### Which of the films with (010) faces has the wanted band gap

Calculations with PBEsol in VASP are used, one candidate at a time, to find which of 13 films with (010) faces reaches a band gap of 1.825 eV, allowing 0.100 eV. The following table gives, for each candidate, the mean nearest-neighbour distance obtained in earlier calculations.

| candidate | crystal structure | film | mean nearest-neighbour distance (Å) |
|---|---|---|---|
| HfTiO4(010) | Pc | 10.5 Å | 1.8953 |
| In2O3(010) | Pbcn | 11.1 Å | 2.1166 |
| ZrHf3CN(010) | Amm2 | 7.5 Å | 2.2087 |
| Al2In2AsN3(010) | Cm | 3.5 Å | 1.9385 |
| Ta2VC3(010) | C2/c | 9.3 Å | 2.1057 |
| Ta3B4(010) | Immm | 8.2 Å | 2.0290 |
| Ge2N2O(010) | Cc | 5.4 Å | 1.8376 |
| PdSeS(010) | P2_1/c | 11.5 Å | 2.2627 |
| HfO2(010) | P2_1/c | 10.3 Å | 2.0181 |
| CrFeAs2(010) | Pmc2_1 | 12.1 Å | 2.3232 |
| ScTaO4(010) | P-1 | 15.3 Å | 1.9719 |
| GaBSO2(010) | Ima2 | 18.0 Å | 1.6594 |
| ZrTiN2(010) | Pmmn | 8.8 Å | 2.1096 |

Earlier results for films with (010) faces show that those with a larger mean nearest-neighbour distance mostly have a smaller band gap, and this guides the choice of candidates. The search opens with ZrHf3CN(010), for which the result is 0.000 eV. Since the result lies below the target, the next candidate should have a smaller mean nearest-neighbour distance. The crystal Al2In2AsN3(010), with 1.9385 Å, gives 1.867 eV. This meets the target of 1.825 eV within the tolerance, so this crystal is the match, after two runs.